### Tuning the volume per atom of ZnO (zinc blende) by share of Zn replaced by Mg

For ZnO (zinc blende), we look for the share of Zn replaced by Mg that gives a volume per atom of 11.907 Å³, accepting a deviation of 0.006 Å³. The runs are done with UPET 0.3.1 at the PET-MAD-S 1.6 level. No settings other than 0, 25, 50, 75 and 100 % can be used for a run.

At 50 %, the first calculation gives 11.814 Å³. That is too low. With one run we cannot tell which way to go, so a second run is made at 0 %. It gives 11.789 Å³. The last step went the wrong way. We turn around and try 100 %, on the other side. It gives 11.904 Å³. That is close enough to the target, and no further run is needed.